## Searching crystals that contain lithium for a given formation energy

The question here is which of 11 crystals that contain lithium reaches a formation energy of −0.807 eV/atom, within 0.100 eV/atom. Candidates are calculated one after the other with PBE, using CP2K 2026.2. Earlier calculations give the volume per atom for every candidate, as shown in the following table.

```
candidate   structure  volume per atom (Å³)
LiCuHBr           R3m                 17.27
LiNbO3           R-3c                 11.01
RbLiTa2O6        Pmm2                 13.05
SrLiP           P-62m                 22.77
LiIn2Ge       Heusler                 22.75
LiGaSe2         I-42d                 24.21
NaLiSc2F8        P2/m                 12.19
Li2AlGaTe4        I-4                 30.45
LiTaO3         P4/mbm                 11.41
Na2Li3F5       I4/mmm                 10.61
Li2As3           C2/m                 22.95
```

Earlier results for crystals that contain lithium show that those with a larger volume per atom mostly have a higher formation energy. This guides the choice of candidates.

For the first candidate, RbLiTa2O6, the calculation gives −2.677 eV/atom. Too low, so the next choice is SrLiP, whose volume per atom is larger (22.77 Å³). The result is −0.975 eV/atom. A linear estimate from the last two results places the target near a volume per atom of 23.73 Å³. The closest remaining candidate is LiGaSe2, at 24.21 Å³. It gives −0.924 eV/atom. The last result is too low, so a crystal with a larger volume per atom is next: Li2AlGaTe4, whose volume per atom is 30.45 Å³. It gives −0.759 eV/atom. This crystal meets the target of −0.807 eV/atom, which ends the search.